Using PBEsol in VASP 6.6.1, we look for the strain along [0001] under uniaxial stress at which the volume per atom of TaNbC2 (R-3m) comes to 11.10 Å³, with a tolerance of 0.01 Å³. For this question, the available settings are 0, +0.75, +1.5 and +2.25 %, and we cannot compute any values in between.

The search starts at 0 %, where the result is 10.99 Å³. The current value is too low, and stretching a crystal usually gives it more volume. The next setting is therefore +1.5 %. It returns 11.06 Å³.

A straight line through the last two runs reaches the target at about +2.36 %. The nearest available setting is +2.25 %, which gives 11.10 Å³. This lies within the tolerance of the target, so the search ends after three runs.